Finding a target minimum direct gap among crystals that contain calcium

We search 14 crystals that contain calcium for a minimum direct gap of 2.3 eV within 0.1 eV, running r2SCAN+D3(BJ)-ATM in the unnamed code on one candidate after another.

We already know the formation energy of each candidate from earlier calculations, listed here.

```
candidate      structure  formation energy (eV/atom)
SrCa2As2           P-3m1                       -1.42
CaAlNO            Pmc2_1                       -2.26
BaCaHf2O6          I-42m                       -3.64
SrCaZn4P4           C2/m                       -0.85
Ca2PH3O6           P-62m                       -2.14
SrCaO2            P4/mmm                       -3.11
CaGaAsO           P6_3mc                       -1.82
SrCaTi2O6           Cmmm                       -3.47
SrCa4O5             C2/m                       -3.21
CaMg2ZnCd2Se6         Cm                       -1.18
CaAlAsO           P6_3mc                       -2.09
Ca2Ge3O8            C2/m                       -2.41
CaInAsO           P6_3mc                       -1.65
SrCaZr2O6           Cmmm                       -3.58
```

The choice draws on earlier results for crystals that contain calcium: where the formation energy is higher, the minimum direct gap is mostly smaller.

The search begins with SrCaO2. Its minimum direct gap comes out at 3.9 eV. To bring the value down, we pick a crystal with a higher formation energy, CaGaAsO at -1.82 eV/atom. It gives 2.3 eV. The result lies within the tolerance, so this is the crystal we look for, found after two runs.